NbSiC2 (P6_3mc): lattice parameter c as controlled by pressure

The aim is to find the pressure at which NbSiC2 (P6_3mc) has a lattice parameter c of 10.7760 Å (tolerance 0.0100 Å). Calculations were run with PET-OMAD-S in UPET. The available settings are limited to 0, 4, 8, 12 and 16 GPa.

At 0 GPa, the starting point, the result is 10.9797 Å. It is known that pressure usually shortens the lattice parameters. As the value at this point was too high, 8 GPa was chosen next and returned 10.8636 Å. The last step went in the right direction but not far enough, so the next run is at 12 GPa, further on. It gives 10.8146 Å. The last two runs, joined by a straight line, point to about 15.2 GPa. Taking the nearest available setting, 16 GPa, gives 10.7705 Å. This meets the target within the tolerance, and the search finished after four runs.